## Searching crystals that contain oxygen for a chosen lattice thermal conductivity at 300 K

The question is which of 11 crystals that contain oxygen has a lattice thermal conductivity at 300 K of 20.93 W/(m K), within 3.00 W/(m K). We calculate the lattice thermal conductivity at 300 K with PBEsol in Quantum ESPRESSO, one candidate at a time. So before starting, here is the Debye temperature of each candidate, as found in earlier calculations.

| candidate | elastic Debye temperature (K) |
|---|---|
| Mg2ZnO3 (I4/mmm) | 734 |
| SiO2 (I-42d) | 478 |
| MgZnO2 (R-3m) | 626 |
| Si2N2O (Cmc2_1) | 829 |
| KTaO3 (cubic perovskite) | 608 |
| KNbO3 (R3m) | 450 |
| CaLi2GeO4 (I-42m) | 539 |
| LiNbO2 (P6_3/mmc) | 676 |
| NaScO2 (R-3m) | 670 |
| SiO2 (I4_1/amd) | 1029 |
| LaScO3 (P-6m2) | 378 |

For crystals that contain oxygen, the Debye temperature and the lattice thermal conductivity at 300 K have mostly risen together in earlier results: a higher Debye temperature, a higher lattice thermal conductivity at 300 K. That tells us where to look next.

For the first run we take SiO2 (I-42d) and get 9.26 W/(m K). The value is below the target, so we move to CaLi2GeO4, with its higher Debye temperature of 539 K. It gives 6.82 W/(m K). The rule of thumb doesn't hold for CaLi2GeO4: the result got further from the target, so other things matter besides the Debye temperature. Since that's too low, we look for a higher Debye temperature. For KTaO3 the Debye temperature is 608 K, and the result is 16.49 W/(m K). A straight line through the last two results puts the target at a Debye temperature of about 640 K. Of the crystals left, MgZnO2 comes nearest with 626 K, and it gives 10.43 W/(m K). Against what the rule of thumb suggests, MgZnO2 takes us further from the target, which shows the Debye temperature isn't the whole story. We're under the target, so the next candidate should have a higher Debye temperature. LiNbO2 has 676 K, and it comes out at 21.46 W/(m K). This is close enough to the target of 20.93 W/(m K), so the search can stop with this crystal.